## Picking from crystals that contain cadmium by elastic constant C44

Goal: which of 13 crystals that contain cadmium has an elastic constant C44 of 22.77 GPa, within 0.90 GPa? Elastic constant C44 calculated one candidate at a time, with SevenNet-0 in SevenNet 0.13.0.

Below is the formation energy for every candidate, taken from earlier calculations.

```
candidate    structure  formation energy (eV/atom)
ZnGa4CdO8        F-43m                     -1.7262
Zn3CdSeS3          R3m                     -0.7316
Cd4Ag5          I4/mmm                     -0.0590
ScInCdO4           R3m                     -2.1024
Ba4MgCdSn2        R-3m                     -0.4904
Mg5Cd3S8           P-4                     -1.1246
LaGaCd           P-6m2                     -0.5018
Li2CdGe        Heusler                     -0.2777
MgCd3Te2Se2       P3m1                     -0.6894
LaCeCd3Pb3       P-4m2                     -0.3511
Al4Cd             R-3m                      0.0508
CaLi4CdGe2        R-3m                     -0.3581
ZnCd3Se4         P-43m                     -0.6472
```

Earlier results on crystals that contain cadmium: as the formation energy rises, the elastic constant C44 mostly falls. A higher formation energy usually means a lower elastic constant C44. This guides which candidate to try.

Began with ZnGa4CdO8, which gives 79.54 GPa. Too high. Next comes Al4Cd, whose formation energy is higher at 0.0508 eV/atom. Its result is 7.23 GPa. From the last two results, a straight line points to a formation energy of about -0.3311 eV/atom. Ran LaCeCd3Pb3 (-0.3511 eV/atom): 22.48 GPa. This is the crystal we were looking for. The search ends.